Here is the question. At which biaxial strain in the (0001) plane does the longitudinal speed of sound of SiGe (P-3m1) reach 5.959 km/s, within 0.020 km/s? We answer it with PBEsol calculations in Quantum ESPRESSO 7.5. There are runs at 0, +1, +2 and +3 %. Those are the only settings we can use.

The search begins at 0 %, which gives 6.199 km/s. With the extreme setting yielding an excessive value in the first run, the remaining candidates all lie on a single side. The subsequent calculation at +2 % returns 6.005 km/s. The trend is right. We just need more of it, so we run at +3 %. That gives 5.888 km/s. The search ends without a match. The results for +2 % and +3 % lie on either side of 5.959 km/s. These settings are neighbours, and neither is within the tolerance. +2 % is closest, with 6.005 km/s. Between them, a straight line crosses the target at about +2.4 %.